### Identifying, among crystals that contain carbon, a crystal of given elastic constant C13

The aim is to identify, among 10 crystals that contain carbon, a crystal whose elastic constant C13 is 45 GPa within 5 GPa. Candidates are calculated sequentially with PET-OMat-S, using UPET 0.3.1.

Values of formation energy for the candidates, as obtained in earlier calculations, are collected below.

\begin{tabular}{lrr}
\hline
candidate & structure & formation energy (eV/atom) \\
\hline
HfTaAlC & P-3m1 & -0.633 \\
Ta2GaC & R3m & -0.539 \\
V3Ga2WC2 & P3m1 & -0.420 \\
Hf2SiC & R-3m & -0.756 \\
Nb4V2C3N3 & P3m1 & -0.714 \\
ErNbC2 & R-3m & -0.504 \\
Nb5C6 & P6\_3/mcm & -0.096 \\
GeSn2C & P6\_3mc & 0.640 \\
Ge3C & P-3m1 & 0.521 \\
Si6SnC7 & R3m & -0.028 \\
\hline
\end{tabular}

For crystals that contain carbon, earlier results indicate that the elastic constant C13 is mostly lower where the formation energy is higher. This trend is used to select the next candidate.

Starting with V3Ga2WC2, the calculated elastic constant C13 is 121 GPa. The result is too high. The next candidate therefore has a higher formation energy: Ge3C, at 0.521 eV/atom, which gives 46 GPa. The result agrees with the target of 45 GPa within the tolerance, and this crystal is therefore the one that was sought.